The task is to find the pressure at which Sr2ZrTiO6 (Pmm2) has a density of 5.32 g/cm³, within 0.01 g/cm³, using r2SCAN calculations in VASP. Not every setting is open to calculation. Runs can be carried out at 0, 2, 4, 6 and 8 GPa only.

Starting at 0 GPa, the calculation gives 5.12 g/cm³. The result so far is too low, and physics points the way: pressure raises the density. Moving accordingly to 4 GPa gives 5.25 g/cm³. By a linear estimate from the last two runs, the target lies near 6.2 GPa. The run at 6 GPa, the nearest setting available, gives 5.32 g/cm³. That is within the tolerance, so the search ends after three runs.